Among 14 crystals that contain mercury, we look for one with an effective electron mass of 0.63 mₑ ± 0.02 mₑ. Candidates are calculated one by one with GLLB-SC in GPAW 26.7.0. The geometries come from a prior relaxation with r2SCAN.

Each candidate's minimum direct gap is already available from earlier calculations, as shown here.

```
candidate             minimum direct gap (eV)
Zn5HgTe6 (P3m1)                          0.95
HgSe (P3_121)                            1.85
ZnCd2HgS4 (Pm)                           1.78
HgTe (P3_121)                            1.33
Cd2HgSeS2 (Imm2)                         1.03
HgPbSeS (Pmm2)                           1.57
Zn2CdHg3Se3S3 (P31m)                     0.81
HgPb3Se2S2 (Cm)                          1.67
Zn3HgTe4 (P3m1)                          0.83
K2Hg3Ge2S8 (C2)                          3.32
HgTe (P3_221)                            1.34
Cd5HgS6 (P3m1)                           1.65
Zn3HgSe4 (P3m1)                          0.85
HgSe (P3_221)                            1.85
```

Earlier results for crystals that contain mercury show that those with a larger minimum direct gap mostly have a larger effective electron mass. This guides the choice.

We begin with HgTe (P3_221). Its effective electron mass comes out as 0.46 mₑ.

The last result is below the target, so HgSe (P3_121) follows, whose minimum direct gap of 1.85 eV is larger. It yields 0.63 mₑ.

With this result, the crystal fits the target of 0.63 mₑ, and no further candidates are needed. The search took two runs.